One of 8 crystals that contain antimony is wanted whose minimum direct gap is 0.30 eV within 0.02 eV. The minimum direct gap comes from r2SCAN+D3(BJ) runs in the unnamed plane-wave code, one crystal per run. Relaxation of the structures had been done earlier, with PBE+D3(BJ). The mean atomic mass of each candidate is already known:

<table>
<tr><th>candidate</th><th>structure</th><th>mean atomic mass (u)</th></tr>
<tr><td>InSb3Te2Se3S</td><td>Cm</td><td>100.43</td></tr>
<tr><td>Bi3SbTe5Se</td><td>Cm</td><td>146.57</td></tr>
<tr><td>BiSb3Te2Se3S</td><td>Cm</td><td>109.84</td></tr>
<tr><td>Sb4Te3Se3</td><td>Pm</td><td>110.68</td></tr>
<tr><td>BiSbS3</td><td>Cm</td><td>85.38</td></tr>
<tr><td>BiSb3Te3Se3</td><td>Pm</td><td>119.40</td></tr>
<tr><td>BiSbS3</td><td>C2/m</td><td>85.38</td></tr>
<tr><td>BiSbSe3</td><td>Cm</td><td>113.53</td></tr>
</table>

The mean atomic mass serves as a guide here, since earlier results for crystals that contain antimony show that a higher mean atomic mass mostly comes with a smaller minimum direct gap.

We start with InSb3Te2Se3S and obtain 0.65 eV.

The value exceeds the target, so the next candidate has a higher mean atomic mass. BiSb3Te3Se3, at 119.40 u, gives 0.30 eV.

That is the crystal sought. Search complete after two runs.